The goal is the biaxial strain in the (0001) plane at which LiGaSeS (P3m1) has a strain normal to the plane of -0.69 %, to within 0.10 %. Each run uses PBE+D3(BJ) in GPAW. The available settings are -2, -1, +1 and +2 %. No others can be computed.

Start at +1 %. This gives -0.47 %. The result is too high, and a crystal that is stretched in a plane usually gets thinner across it. So +2 % is the next setting. It yields -1.01 %. No setting meets the target of -0.69 %. The neighbouring settings +1 % and +2 % bracket it, but neither result is within the tolerance. The closer one is +1 %, with -0.47 %. A straight line between the two results reaches -0.69 % at about +1.4 %.